Target: a volume per atom of 16.352 Å³ for Al4CuRu (P4/mmm), within 0.050 Å³. Setting: biaxial strain in the (001) plane. Method: r2SCAN in VASP. Runs can be done only at -1, 0, +1 and +2 %, and at no other settings.

First up is 0 %, giving 16.449 Å³. So far the result is too high, and stretching a crystal usually gives it more volume. That points to -1 %, and the run there gives 16.197 Å³. The target of 16.352 Å³ lies between what -1 % and 0 % give, and those two are neighbours, so no setting remains to try. Neither result is within tolerance. The best available is 0 % with 16.449 Å³, and linear interpolation suggests about -0.4 %.